The task: find the pressure that gives GaGeBiSe4 (I-4m2) a volume per atom of 24.25 Å³, within 0.08 Å³. We calculate with SevenNet-l3i5 in SevenNet. We restrict the search to the settings we can compute, which are 0, 1, 2, 3 and 4 GPa.

We begin with 0 GPa. This gives 25.50 Å³. Physics points the way here: pressure lowers the volume per atom. With the value too high, we pick 1 GPa. The result is 25.04 Å³.

We draw a straight line through the last two results. It hits the target near 2.7 GPa. We run at 3 GPa, the closest setting, and get 24.23 Å³. That is close enough to 24.25 Å³, and we stop here after three runs.